The target is a mean nearest-neighbour distance of 2.3724 Å for Si5Ge3 (P3m1), with a tolerance of 0.0020 Å. The setting varied is the biaxial strain in the (0001) plane. Each run uses Tersoff in LAMMPS. The set of possible settings was limited to -3, -2, -1 and 0 %.

A first calculation at 0 % returns 2.3804 Å. The value obtained so far is too high. Since stretching a crystal usually moves its atoms apart, the search moves to -2 %. This run gives 2.3584 Å.

Fitting a straight line to the last two runs points to about -0.7 %. We take -1 % as the nearest option. The result is 2.3713 Å. The run at -1 % gives 2.3713 Å, which is close enough to 2.3724 Å. This concludes the search.